**Which of the point defects in crystals that contain gallium has the wanted defect formation energy**

Of 12 point defects in crystals that contain gallium, one is sought whose defect formation energy is 4.698 eV, within 0.200 eV. Runs use LDA in GPAW 26.7.0, one candidate after another.

The maximum shift of a host atom of every candidate is already known from earlier calculations. The values are these.

| candidate | crystal structure | defect | max. shift of a host atom (Å) |
|---|---|---|---|
| Al2Ga4As3P3 | P3m1 | P-on-Al antisite (next to 4 P), cell of 36 atoms | 0.1 |
| Al4GaAsP4 | Cm | Ga interstitial, cell of 31 atoms | 0.2 |
| GaBSbAs | R3m | As-on-Sb antisite, cell of 28 atoms | 0.1 |
| GaBAsP | R3m | P vacancy, −1.2% biaxial strain in the (0001) plane, cell of 27 atoms | 0.5 |
| GaAlP2 | Cm | Al-on-Ga antisite (site 2 of 2), cell of 32 atoms | 0.0 |
| Al2GaN3 | P-3m1 | N interstitial, cell of 25 atoms | 0.6 |
| AlGa4As5 | Cm | Ga vacancy (site 1 of 4), cell of 29 atoms | 0.3 |
| AlGa3In2Sb6 | P3m1 | In vacancy (site 2 of 2), cell of 35 atoms | 0.5 |
| Al3Ga4As7 | Cm | Al vacancy (site 1 of 3), cell of 27 atoms | 0.4 |
| GaInTe2 | R-3m | In vacancy, cell of 27 atoms | 0.2 |
| KGa3 | I-4m2 | K vacancy (16-fold site), cell of 23 atoms | 0.3 |
| GaAlAs2 | Cm | As vacancy (site 1 of 4), cell of 35 atoms | 0.5 |

Among point defects in crystals that contain gallium, a larger maximum shift of a host atom has mostly gone with a higher defect formation energy in earlier results. The search uses this as a guide, within point defects in crystals that contain gallium. For the K vacancy in KGa3, the first candidate, the defect formation energy is 1.011 eV. Too low. The next candidate should have a larger maximum shift of a host atom, so the P vacancy in GaBAsP (0.5 Å) is tried. It gives 1.804 eV. That is too low, so next comes a crystal with a larger maximum shift of a host atom: the N interstitial in Al2GaN3, at 0.6 Å. It gives 4.771 eV. The crystal matches the target of 4.698 eV, so no further crystals need checking.